In-plane stress of Sc2Te2Se (P-6m2) as a function of biaxial strain in the (0001) plane

For Sc2Te2Se (P-6m2), the in-plane stress depends on the biaxial strain in the (0001) plane. This search finds the biaxial strain in the (0001) plane that gives an in-plane stress of −1.45 GPa, within 0.30 GPa. The calculations are done with PET-OMAD-S in UPET 0.3.1. Calculations are restricted to the settings -2, -1, +1 and +2 %.

At +2 %, the first run gives 2.69 GPa.

The value so far is too high. Since more stretching needs more tensile stress, the next setting is taken from the side this points to. That setting is −1 %. It gives −1.54 GPa.

The result −1.54 GPa at −1 % meets the target. In total, two runs were made.